Using PET-OMat-S in UPET 0.3.1, we look for the pressure that brings the density of CaCo2SnO6 (R32) to 5.99 g/cm³, allowing a tolerance of 0.02 g/cm³. It should be kept in mind that the calculations were restricted to 0, 3, 6 and 9 GPa.

The search opens with a run at 3 GPa, which gives 6.12 g/cm³. The current value is too high, and the physics offers a clear guide here: pressure raises the density. Following this, the search turns to 0 GPa, where the value is 6.00 g/cm³. With the result now inside the tolerance, the search ends. It required two runs in all.